### Which biaxial strain in the (001) plane gives SiGe2 (I4_1/amd) the density we want?

Calculations with PBEsol, run in GPAW, are used here to find the biaxial strain in the (001) plane that brings the density of SiGe2 (I4_1/amd) to 4.27 g/cm³ within 0.01 g/cm³. The search is confined to 0, +1, +2 and +3 %, as these are the only settings at which runs can be made.

The search opens at 0 %, with a result of 4.38 g/cm³.

The result so far is too high, and physics points the way: stretching a crystal usually lowers its density. Moving accordingly to +1 % gives 4.32 g/cm³.

A straight line through the last two runs reaches the target at about +1.8 %. The nearest available setting is +2 %, which gives 4.27 g/cm³.

That is within the tolerance, so the search ends after three runs.